### Target volume per atom among crystals that contain erbium

This search looked among 13 crystals that contain erbium for one with a volume per atom of 12.1 Å³, within 0.4 Å³, calculating one candidate after another with PBE in VASP. Known values of the mean atomic mass for the candidates were as follows:

```
candidate,structure,mean atomic mass (u)
Er2MgNi2,P4/mbm,95.2
Er2FeC4,Ibam,62.6
Nd2ErGa8Ni3,Immm,85.0
Er3FeGe3,Cmcm,110.8
ErIn2Co9,P6_3/mmc,77.3
Er4V4In7,I4/mmm,111.8
ErMn4Fe2Sn6,Cmm2,93.2
ErFeGe,Pmc2_1,98.6
Er2Mn2Ge3,Cmcm,94.6
Er2CoGe2,C2/m,107.7
ErVB4,Pbam,43.6
PrErCo12P7,P-6,58.7
ErMn4C4,P4_2/nmc,48.3
```

The choice was guided by earlier results for crystals that contain erbium, in which a higher mean atomic mass mostly went with a larger volume per atom.

The first candidate was Er2CoGe2, with a volume per atom of 19.3 Å³.

This was too high, so a crystal with a lower mean atomic mass came next: Er2FeC4, whose mean atomic mass was 62.6 u. It gave 12.6 Å³.

A linear estimate from the last two results pointed to a mean atomic mass of about 59.2 u. The nearest remaining candidate was PrErCo12P7 (58.7 u), which gave 12.2 Å³.

Its result matched 12.1 Å³ within the tolerance, which made it the crystal looked for.